Which pressure gives AlFe3 (Fm-3m) a mean nearest-neighbour distance of 2.442 Å? The tolerance is 0.002 Å. Runs with WC in GPAW settle this. The permitted settings are 0, 2.5, 5 and 10 GPa. Runs at other settings are not possible.

Run one is at 0 GPa. It gives 2.463 Å. It is known that pressure usually brings the atoms closer together. The value reached so far is too high. The next run therefore uses 5 GPa. Its result is 2.441 Å. This lies within the tolerance, and the search ends. Interpolating between the runs gives about 4.77 GPa for exactly 2.442 Å.